At which pressure does the minimum direct gap of ScInN2 (I4_1/amd) reach 1.997 eV, within 0.006 eV? This section answers the question with PBEsol calculations in VASP. Calculations are available only at 0, 5, 10 and 15 GPa.

The initial run is made at 0 GPa and gives 1.742 eV. A value that is too low at the extreme setting of the range leaves only one direction open. The search continued with 5 GPa and obtained 1.917 eV. This moved toward the target without reaching it. Continuing in the same direction to 15 GPa gives 2.017 eV. The runs at 5 GPa and 15 GPa fall on either side of the target. A run at 10 GPa, between the two, gives 2.001 eV. This meets the target 1.997 eV within the tolerance, and no further run is needed.